The aim is to find, among 11 crystals that contain gallium, one with a Young's modulus of 117.9 GPa, within 4.0 GPa. Candidates are calculated one after another with PET-MAD-S 1.6 in UPET 0.3.1. Known values of the mean nearest-neighbour distance, from earlier calculations, are listed for each candidate below.

<table>
<tr><th>candidate</th><th>structure</th><th>mean nearest-neighbour distance (Å)</th></tr>
<tr><td>GaCuTeS</td><td>Amm2</td><td>2.38</td></tr>
<tr><td>GaIn7As4P4</td><td>Pmm2</td><td>2.53</td></tr>
<tr><td>Ga2In2Sb3As</td><td>Pmm2</td><td>2.63</td></tr>
<tr><td>AlGa2In3P6</td><td>P3m1</td><td>2.43</td></tr>
<tr><td>Al2GaInSb4</td><td>P1</td><td>2.69</td></tr>
<tr><td>GaIn4As2N3</td><td>R3m</td><td>2.23</td></tr>
<tr><td>Al2GaAsN2</td><td>I-4m2</td><td>2.02</td></tr>
<tr><td>GaB3P4</td><td>Cm</td><td>2.01</td></tr>
<tr><td>Al2Ga2SbAs3</td><td>R3m</td><td>2.48</td></tr>
<tr><td>Ga7AsP6</td><td>R3m</td><td>2.36</td></tr>
<tr><td>Al2GaCd3Sb3Te3</td><td>Cm</td><td>2.71</td></tr>
</table>

The search relies on a trend seen in earlier results for crystals that contain gallium. Those with a larger mean nearest-neighbour distance mostly have a lower Young's modulus.

First comes GaB3P4, with a Young's modulus of 263.8 GPa. The value lies above the target, so the next candidate needs a larger mean nearest-neighbour distance. GaIn7As4P4, with 2.53 Å, gives 76.1 GPa. By a linear estimate from the last two results, the target lies near a mean nearest-neighbour distance of 2.41 Å. The closest candidate left is AlGa2In3P6 (2.43 Å). It gives 97.9 GPa. Joining the last two results by a straight line suggests a mean nearest-neighbour distance of about 2.34 Å. Ga7AsP6, at 2.36 Å, is the nearest remaining candidate and gives 119.2 GPa. That settles it: this is the crystal that was looked for.